**Matching a target interlayer binding energy within sheets that contain antimony**

Using MACE-MPA-0+D3(BJ) in MACE 0.3.16, I calculate the interlayer binding energy of 8 sheets that contain antimony one at a time until one reaches 0.434 J/m² within 0.008 J/m². I list below the known layer spacing of the candidates, as obtained in earlier calculations.

| candidate | form | layer spacing (Å) |
|---|---|---|
| BiSbTe3 | turned 180°, Te over a deeper Te | 10.300 |
| BiSbTe2S | turned 180°, Te over Te | 10.760 |
| Sb2Te3 | parallel, Te over Sb | 10.277 |
| BiSbTeSe2 | turned 180°, Se over Se | 10.634 |
| BiSbTe2Se | turned 180°, Te over Bi | 10.030 |
| Sb2Te2Se | turned 180°, Te over Se | 10.826 |
| ScSbTeSe2 | parallel, Te over Se | 10.495 |
| InSbTe2Se | turned 180°, Te over Se | 9.919 |

The choice follows what earlier results show for sheets that contain antimony, namely that the interlayer binding energy tends to fall as the layer spacing rises.

The search begins with BiSbTe2Se. Its interlayer binding energy is 0.421 J/m².

Below the target. A crystal with a smaller layer spacing comes next, InSbTe2Se with 9.919 Å, giving 0.430 J/m².

That matches the target of 0.434 J/m² within the tolerance, and I stop after two runs.